### Locating the strain along [11-20] under uniaxial stress at which NaLi2H3 (P-3m1) reached the desired maximum zone-centre phonon frequency without LO shift

We sought the strain along [11-20] under uniaxial stress at which NaLi2H3 (P-3m1) had a maximum zone-centre phonon frequency without LO shift of 1015.82 cm⁻¹, within 1.00 cm⁻¹, and answered the question with PBEsol in Quantum ESPRESSO. Only the settings -2, -1, 0, +1 and +2 % were open to calculation.

Starting at 0 %, the calculation gave 1001.95 cm⁻¹. The value was too low. Since one run alone did not indicate the direction, a second one followed at +2 %, giving 989.24 cm⁻¹. The last two runs, joined by a straight line, pointed to about -2.2 %. The next run was therefore made at -2 %, the nearest setting available, and gave 1015.27 cm⁻¹. Since the value was within the tolerance, the search concluded, having required three runs in all.